### Finding the strain along [11-20] under uniaxial stress at which NbS (NiAs type) reaches a chosen volume per atom

Calculations with HSE06 in the unnamed plane-wave code are used to find out which strain along [11-20] under uniaxial stress brings the volume per atom of NbS (NiAs type) to 15.12 Å³, to within 0.01 Å³. Calculations can only be carried out at the following settings: -2.25, -1.5, -0.75 and 0 %.

The value at 0 %, the first setting tried, is 15.26 Å³.
At this stage the value is too high. Since stretching a crystal usually gives it more volume, the search moved to -1.5 %, and the calculation there gave 15.17 Å³.
Following a straight line through the last two points, the target should be reached at about -2.33 %. At -2.25 %, the closest setting available, the result is 15.13 Å³.
This is within the tolerance of the target, so the search ends here.